Which of the 13 crystals of space group Amm2 has a formation energy of −1.878 eV/atom, give or take 0.080 eV/atom? I checked one candidate at a time with PBEsol calculations in GPAW.

Earlier calculations already give the mean nearest-neighbour distance of every candidate, listed below.

| candidate | mean nearest-neighbour distance (Å) |
|---|---|
| Na4CrSO8 | 1.783 |
| FeCo2NiB4 | 1.948 |
| BaTi2SnO6 | 1.992 |
| Al11Cd | 2.819 |
| CdCu3S4 | 2.271 |
| CuSbS2 | 2.457 |
| NaAuCl2 | 2.654 |
| Al3InAsP3 | 2.412 |
| Ru2W3Mo | 2.689 |
| Co3Pd2PtSi3 | 2.333 |
| WMo5C6 | 2.179 |
| Al3BAs4 | 2.277 |
| Al2Co3Ni | 2.431 |

Earlier results for crystals of space group Amm2 show that those with a larger mean nearest-neighbour distance mostly have a higher formation energy as well, so I used that to guide the choice.

Starting with Ru2W3Mo, I got a formation energy of 0.169 eV/atom.

Too high, so I picked FeCo2NiB4, whose mean nearest-neighbour distance of 1.948 Å is smaller. Its result was −0.409 eV/atom.

To bring the value down, I chose Na4CrSO8, with a smaller mean nearest-neighbour distance of 1.783 Å, and it gave −1.906 eV/atom.

That matches the target of −1.878 eV/atom, so the search among the crystals ended here after three runs.